Out of 11 crystals of space group R-3m, the goal is one with a maximum zone-centre phonon frequency without LO shift of 261 cm⁻¹, within 20 cm⁻¹. Candidates are calculated one after another with r2SCAN+D3(BJ)-ATM in the unnamed plane-wave code. Previous calculations have already provided the volume per atom of all candidates, as shown here:

<table>
<tr><th>candidate</th><th>volume per atom (Å³)</th></tr>
<tr><td>CdCl2</td><td>25.0</td></tr>
<tr><td>BaSrTe2</td><td>40.1</td></tr>
<tr><td>ZnCl2</td><td>21.2</td></tr>
<tr><td>YCuO2</td><td>15.2</td></tr>
<tr><td>LiAg3O2</td><td>16.0</td></tr>
<tr><td>YAuO2</td><td>16.4</td></tr>
<tr><td>K5CuSb2</td><td>34.8</td></tr>
<tr><td>CaCl2</td><td>27.5</td></tr>
<tr><td>YAgO2</td><td>16.4</td></tr>
<tr><td>AlGaAu2O4</td><td>11.5</td></tr>
<tr><td>GaCuO2</td><td>10.8</td></tr>
</table>

Earlier results for crystals of space group R-3m show that those with a larger volume per atom mostly have a lower maximum zone-centre phonon frequency without LO shift. That is a useful guide when choosing the next candidate. The first candidate is LiAg3O2, and its maximum zone-centre phonon frequency without LO shift comes out at 830 cm⁻¹. That is too high, so the next candidate should have a larger volume per atom: K5CuSb2, with 34.8 Å³. It gives 248 cm⁻¹. So this crystal is the one, found after two runs.